# Searching crystals that contain indium for a target effective electron mass

Using WC in SIESTA, I calculate the effective electron mass of 8 crystals that contain indium one at a time until one gives 0.20 mₑ within 0.02 mₑ. The calculations start from structures previously relaxed with LDA. From earlier calculations, I already have the minimum direct gap for every candidate:

\begin{tabular}{lrr}
\hline
candidate & structure & minimum direct gap (eV) \\
\hline
Cs2In2Br3F3 & R3m & 2.84 \\
ScInN2 & Pna2\_1 & 2.38 \\
ScInN2 & I4\_1/amd & 1.88 \\
Ga3InO6 & R3 & 2.48 \\
ScAlInN3 & C2/m & 2.55 \\
AlGa2InS6 & R3 & 1.30 \\
ScInCu2O4 & P-3m1 & 1.19 \\
ScInN2 & C2/m & 1.43 \\
\hline
\end{tabular}

Among crystals that contain indium, those with a larger minimum direct gap have mostly shown a larger effective electron mass in earlier results. I relied on this when selecting candidates.

Cs2In2Br3F3 comes first, and its effective electron mass is 0.59 mₑ. To bring the value down, I pick ScInN2 (I4_1/amd), with a smaller minimum direct gap (1.88 eV), and get 0.21 mₑ. This crystal meets the target of 0.20 mₑ, which ends the search.